Finding the biaxial strain in the (110) plane that gives Hf4Co7Ge6 (Im-3m) a chosen in-plane stress

The aim is to find the biaxial strain in the (110) plane at which Hf4Co7Ge6 (Im-3m) has an in-plane stress of 4.66 GPa, within 1.00 GPa. The runs use PBEsol in the unnamed code. Calculations are available only at -2.4, -1.2, +1.2 and +2.4 %.

The first run is made at +2.4 %. The result is 8.58 GPa. The result so far was too high. Since more stretching needs more tensile stress, the next run used +1.2 %. It gave 4.52 GPa. The value is within the tolerance of the target, so the search stopped.